Tuning the maximum zone-centre phonon frequency without LO shift of YScV2O8 (I-4) by biaxial strain in the (001) plane

Calculations with r2SCAN, performed in the unnamed plane-wave code, are used to determine the biaxial strain in the (001) plane at which the maximum zone-centre phonon frequency without LO shift of YScV2O8 (I-4) equals 846.0 cm⁻¹ to within 1.0 cm⁻¹. Calculations are available only at the following settings: -1.5, -0.75, 0, +0.75 and +1.5 %.

The initial setting is +0.75 %. This gives 835.2 cm⁻¹. The value is too low. Since one run alone does not indicate the direction, a further calculation is performed at 0 %. It yields 841.5 cm⁻¹. Drawing a straight line through the two most recent points, one expects the target at roughly -0.54 %. The run at -0.75 %, the nearest available setting, gives 848.4 cm⁻¹. The settings -0.75 % and 0 % are neighbours, and the target of 846.0 cm⁻¹ lies between their results, but neither result is within the tolerance. The closer of the two is -0.75 %, with 848.4 cm⁻¹. A linear interpolation between them reaches the target at about -0.49 %.

The complete set of runs, arranged in the order in which they were made, is given in the table below.

| strain (%) | max. phonon at Γ, no LO shift (cm⁻¹) |
|---|---|
| 0.75 | 835.2 |
| 0 | 841.5 |
| -0.75 | 848.4 |